Goal: the pressure that brings the lattice parameter c of HgPbS2 (R-3m) to 18.7953 Å, within 0.0300 Å. Each run is a calculation with LDA in Quantum ESPRESSO. For reference, the settings that can be run are 0, 2, 4, 6 and 8 GPa. Values in between cannot be computed directly.

The run at 0 GPa comes out at 19.1620 Å. So far the result is too high. It is known that pressure usually shortens the lattice parameters. That points to 2 GPa as the next setting, and it gives 18.9741 Å.

From the last two runs, a linear estimate gives 3.9 GPa. The closest setting available is 4 GPa, and it gives 18.7977 Å. This meets the target of 18.7953 Å within the tolerance, which ends the search.

For reference, here are all of these runs in the order they were carried out.

| pressure (GPa) | c (Å) |
|---|---|
| 0 | 19.1620 |
| 2 | 18.9741 |
| 4 | 18.7977 |